**Choice of strain along [11-20] under uniaxial stress to reach a specified volume per atom for La2YAl3O9 (P-3m1)**

Using the unnamed code with r2SCAN+D3(BJ)-ATM, a series of runs is made to locate the strain along [11-20] under uniaxial stress at which the volume per atom of La2YAl3O9 (P-3m1) matches 10.461 Å³ to within 0.007 Å³. Runs may be carried out at -0.8, 0, +0.8 and +1.6 %, and at no other settings.

A first calculation at 0 % returns 10.507 Å³.

It is known that stretching a crystal usually gives it more volume. With the present value too high, the search therefore moves to -0.8 %, which returns 10.459 Å³.

The result is within tolerance, which concludes the search.

An interpolation between runs places the exact value of 10.461 Å³ at around -0.767 %.